**Finding the biaxial strain in the (0001) plane that gives FeRuBi2O6 (R3) the wanted volume per atom**

At which biaxial strain in the (0001) plane does the volume per atom of FeRuBi2O6 (R3) reach 12.78 Å³, within 0.01 Å³? To answer this, we ran PBE calculations in VASP. Keep in mind that results exist only at -1.6, -0.8, 0, +0.8 and +1.6 %.

At 0 %, the first result is 12.83 Å³. The value so far is too high. Since stretching a crystal usually gives it more volume, the next setting to try is -0.8 %, which gives 12.78 Å³. It is within the tolerance, so the search is done after two runs.